The target for CsPbBr3 (cubic perovskite) is a mean nearest-neighbour distance of 3.2154 Å, within 0.0070 Å. The setting to find is the share of Br replaced by Cl, and r2SCAN calculations in VASP 6.6.1 are used for it. Keep in mind that runs are restricted to 0, 33.3, 66.7 and 100 %.

At 66.7 %, the result is 3.0994 Å.
The value is below the target. To see which way the setting acts, we try 100 % and get 3.0718 Å.
That moved the wrong way. We switch to the other side and try 0 %, which gives 3.2181 Å.
Good enough. The search is finished.